Which of 12 crystals of space group Imma had a band gap of 2.54 eV, within 0.10 eV? We calculated one candidate after another with PBEsol in CP2K. Before these calculations, the crystal structures were relaxed with r2SCAN. Below is the mean atomic mass of each candidate, which was known before the search.

| candidate | mean atomic mass (u) |
|---|---|
| NbCrMo | 80 |
| BaHfTi2O7 | 48 |
| LiBiTeO6 | 49 |
| LaAlO3 | 43 |
| LiWBiO6 | 55 |
| SrRuO3 | 47 |
| AlBiO3 | 57 |
| Nb2CN | 53 |
| YAlO3 | 33 |
| BaHfSn2O7 | 60 |
| La2AsN | 92 |
| ScAlO3 | 24 |

The choice was guided by earlier results for crystals of space group Imma: a higher mean atomic mass mostly went with a smaller band gap.

The first candidate was NbCrMo, with a band gap of 0.00 eV. To bring the value up, we picked LiBiTeO6, with a lower mean atomic mass of 49 u, and obtained 0.31 eV. The value fell short of the target, so we moved to a lower mean atomic mass and took YAlO3 (33 u), which gave 4.32 eV. The linear estimate pointed to a mean atomic mass of about 40 u. Among the remaining candidates, LaAlO3 was nearest with 43 u, and it gave 3.50 eV. The result was above the target, so BaHfTi2O7 came next, at a higher mean atomic mass of 48 u. It gave 2.55 eV. It met the target of 2.54 eV, so no further crystals were examined.